**Screening films that contain tin for a target surface energy**

This search covers 10 films that contain tin. The target surface energy is 0.541 J/m², with a tolerance of 0.040 J/m². One candidate at a time is calculated with LDA, using the unnamed code. We already have the mean nearest-neighbour distance of each candidate from earlier calculations. The values are as follows.

| candidate | crystal structure | film | mean nearest-neighbour distance (Å) |
|---|---|---|---|
| CdSnTe2(11-20) | R-3m | 8.6 Å | 2.835 |
| Si3GeSnC3(11-20) | P3m1 | 6.7 Å | 1.918 |
| Sr2HfSnO6(100) | I4/m | 11.3 Å | 2.096 |
| Cu2SnS3(010) | Cc | 5.6 Å | 2.243 |
| GeSn(11-20) | NiAs type | 9.7 Å | 2.788 |
| NiAuSn8(010) | C222 | 11.4 Å | 2.657 |
| MoSn2(0001) | P6_222 | 4.9 Å | 2.730 |
| SiSn2C(11-20) | R3m | 7.7 Å | 2.098 |
| MgSnN2(11-20) | R3m | 10.1 Å | 2.001 |
| La3Sn7(100) | Cmmm | 6.8 Å | 3.151 |

Earlier results for films that contain tin show a pattern. Those with a larger mean nearest-neighbour distance mostly have a lower surface energy. This guides our choice among them.

We start with Sr2HfSnO6(100). The calculation gives 1.445 J/m².

The result is too high. The search moves to a larger mean nearest-neighbour distance. The next candidate is CdSnTe2(11-20), at 2.835 Å. It yields 0.400 J/m².

A linear estimate suggests a mean nearest-neighbour distance of about 2.735 Å. No remaining candidate is closer to this than MoSn2(0001), at 2.730 Å. The calculation gives 1.363 J/m².

A linear estimate from the last two results points to a mean nearest-neighbour distance of about 2.820 Å. The closest remaining candidate is GeSn(11-20), with 2.788 Å. Its result is 0.735 J/m².

This search did not find a suitable crystal. For the target of 0.541 J/m², the wanted mean nearest-neighbour distance should lie between 2.788 Å and 2.835 Å. This range follows from the results so far and from the rule used in the search. No candidate still to be tried falls in it. The closest result in four runs was 0.400 J/m², found for CdSnTe2(11-20).